The question is which of 13 crystals that contain aluminium has a band gap of 1.77 eV, within 0.08 eV. The band gap is calculated for one candidate at a time with r2SCAN in the unnamed plane-wave code.

Each candidate's mean nearest-neighbour distance, known from earlier calculations, appears in the following table.

| candidate | structure | mean nearest-neighbour distance (Å) |
|---|---|---|
| Ti5Al4Cu | P4/mmm | 2.77 |
| AlGa2P3 | I-4m2 | 2.36 |
| Cs2AlCuBr6 | Fm-3m | 2.80 |
| AlGaSb4N6 | Cm | 1.97 |
| TiAl5Ru6 | Cmmm | 2.58 |
| MgAl5 | C2/m | 2.83 |
| Al2AsP | Cm | 2.39 |
| Al3Ga5As4P4 | Cm | 2.39 |
| Sc3AlN4 | Pm | 2.03 |
| Al3Si5N9O | Pbcm | 1.72 |
| Al3Ni4Ge | Im-3m | 2.48 |
| Al3Ga2InP6 | P3m1 | 2.38 |
| AlSbO3 | R3m | 1.89 |

For crystals that contain aluminium, earlier results point to a link: a larger mean nearest-neighbour distance usually comes with a smaller band gap. The search uses this as a guide. The search opens with AlGa2P3, which gives 1.90 eV. Since the result is above the target, the next candidate has a larger mean nearest-neighbour distance. The choice is Al2AsP (2.39 Å), which gives 1.79 eV. Thus the crystal being looked for is found after two runs.